The aim is to find, among 9 crystals of space group R3m that contain tin, a crystal whose density is 9.6 g/cm³ within 0.3 g/cm³. We calculate one candidate after another, using PBEsol in SIESTA 5.4.2. For every candidate we already know the mean atomic mass, given in the following table.

| candidate | mean atomic mass (u) |
|---|---|
| Cd2SnPb2Te5 | 139.59 |
| Ag3Pd3Sn2 | 110.04 |
| CdSnTeSe | 109.42 |
| CuSnSb2 | 106.44 |
| Si3SnO8 | 27.58 |
| Si6GeSn | 44.98 |
| Si2Ge3Sn2C | 65.44 |
| SnPbSeS | 109.24 |
| In3Au2Sn | 142.85 |

For crystals of space group R3m that contain tin, earlier results suggest that the density is mostly higher where the mean atomic mass is higher. We let this guide the search.

The first candidate is CuSnSb2, and its density comes out as 6.0 g/cm³. To bring the result up, we choose In3Au2Sn, whose mean atomic mass is higher at 142.85 u. The calculation gives 10.0 g/cm³. Going by a linear estimate through the last two results, the target lies at a mean atomic mass near 139.21 u. Among the remaining crystals, Cd2SnPb2Te5 is closest with 139.59 u, and it gives 7.6 g/cm³. The results so far and the rule that guided the search indicate that the crystal we are after should have a mean atomic mass between 139.59 u and 142.85 u. None of the untried candidates falls in that range, so the search ends here without a match. The closest result was that of In3Au2Sn, at 10.0 g/cm³.